Using PET-MAD-S 1.6+D3(BJ) in UPET, we look for the strain along [1-100] under uniaxial stress that brings the volume per atom of La2SeCl2F2 (R-3m) to 22.391 Å³, allowing a tolerance of 0.020 Å³. It should be kept in mind that the calculations were restricted to -2.4, -1.2, 0, +1.2 and +2.4 %.

The search opens with a run at 0 %, which gives 22.217 Å³.
The current value is too low, and the physics offers a clear guide here: stretching a crystal usually gives it more volume. Following this, the search turns to +1.2 %, where the value is 22.304 Å³.
From a linear estimate based on the last two runs, the target should lie near +2.4 %. A run at the nearest available setting, +2.4 %, gives 22.392 Å³.
This meets the target of 22.391 Å³ within the tolerance, which concludes the search after three runs.